### Looking through crystals of space group P4/mmm that contain oxygen for the right Young's modulus

We have 14 crystals of space group P4/mmm that contain oxygen and want one whose Young's modulus is 149.70 GPa, give or take 6.00 GPa. The Young's modulus is calculated with SevenNet 0.13.0 at the SevenNet-0 level, one crystal at a time.

Earlier calculations give the formation energy for every candidate, as shown here.

| candidate | formation energy (eV/atom) |
|---|---|
| K2NbBiO6 | -1.780 |
| Sr3Ru2SnO9 | -1.913 |
| Sr2TiBiO6 | -2.394 |
| K2NbSbO6 | -2.017 |
| KLaRu2O6 | -1.723 |
| Sr3HfSn2O9 | -2.620 |
| TiSnPb2O6 | -1.857 |
| Ba2GaAuO4 | -1.686 |
| Ca2NbSnO6 | -2.393 |
| SrLi2TaNbO7 | -2.740 |
| SnPbSO2 | -0.860 |
| ZrAl2PbO6 | -2.516 |
| KLaHf2O6 | -3.332 |
| SrRu2PbO6 | -1.354 |

A helpful pattern from earlier results on crystals of space group P4/mmm that contain oxygen is that a higher formation energy usually comes with a lower Young's modulus. We follow it when choosing.

Our first calculation is for SrRu2PbO6, and it gives 108.76 GPa.

That falls short of the target, so we choose a candidate with a lower formation energy, namely TiSnPb2O6 at -1.857 eV/atom. The calculation gives 216.65 GPa.

A linear estimate from the last two results suggests a formation energy of about -1.545 eV/atom. Among those left, Ba2GaAuO4 is nearest at -1.686 eV/atom. Its result is 102.21 GPa.

If we draw a straight line through the last two results, the target falls at a formation energy of roughly -1.757 eV/atom. The closest remaining candidate is K2NbBiO6 (-1.780 eV/atom), which gives 189.92 GPa.

Too high. Following the rule of thumb, we move to a higher formation energy and try KLaRu2O6 (-1.723 eV/atom), which gives 145.66 GPa.

That falls within the tolerance, so the search among the crystals is complete.